Effective electron mass among crystals that contain bismuth

The target is an effective electron mass of 0.17 mₑ, within 0.01 mₑ. The candidates are 8 crystals that contain bismuth. They are calculated one after the other with r2SCAN+D3(BJ) in VASP. These calculations start from structures already relaxed with PBE. Below are the candidates with their minimum direct gap, taken from earlier calculations.

| candidate | structure | minimum direct gap (eV) |
|---|---|---|
| K2CuBiBr6 | Fm-3m | 1.712 |
| Bi2Sb2Te3Se3 | Cm | 0.925 |
| Ag3Bi2SbS6 | P-3m1 | 1.013 |
| AlBiSe3 | R3c | 1.390 |
| K2CuBiI6 | Fm-3m | 1.371 |
| Cs2TlBiBr6 | Fm-3m | 2.077 |
| Bi2SeO2 | I4/mmm | 1.663 |
| K2CuBiCl6 | Fm-3m | 1.942 |

We rely on a trend seen in crystals that contain bismuth. There, the effective electron mass is mostly larger when the minimum direct gap is larger. The trend applies only to crystals that contain bismuth. K2CuBiBr6 is calculated first and gives 0.29 mₑ. This is too high. The next candidate should have a smaller minimum direct gap. AlBiSe3, at 1.390 eV, gives 0.80 mₑ. The result for AlBiSe3 moved away from the target, against the rule of thumb. So the minimum direct gap is not all that counts. The search continues. Since the result is too high, the next choice is Bi2Sb2Te3Se3, with a smaller minimum direct gap of 0.925 eV. The calculation gives 0.17 mₑ. This crystal meets the target. No further candidates are needed.